For AlCuTe2 (I-42d), the question was at which biaxial strain in the (001) plane its maximum zone-centre phonon frequency without LO shift would equal 329 cm⁻¹, to within 1 cm⁻¹. Runs with r2SCAN in the unnamed code were made to answer it. Only the settings -2.4, -1.6, -0.8 and 0 % were available for the runs.

The first value obtained, at 0 %, was 319 cm⁻¹.
Since the first run was at the limit of the range and gave too low a value, every remaining candidate lay on one side of it. The following run used -1.6 % and returned 329 cm⁻¹.
The search was therefore finished, having reached 329 cm⁻¹ within the tolerance.